The goal is to find the strain along [010] under uniaxial stress at which the transverse strain for Si6GeSn (Amm2) comes to −0.351 %, within 0.030 %. I ran PBE calculations in ABINIT at several settings. We can only run at -1.6, -0.8, +0.8 and +1.6 %, which means the closest match among those is the best we can report.

The first setting tried is −1.6 %, which gives 0.329 %. The value so far is too high. Since a crystal that is stretched in one direction usually shrinks across it, the next setting to try is −0.8 %, which gave 0.165 %. From the last two runs, a linear estimate gives about +1.72 %. The next run is at +1.6 %, the closest setting available, and it gives −0.332 %. Good enough, as it's inside the tolerance, and the search ends there.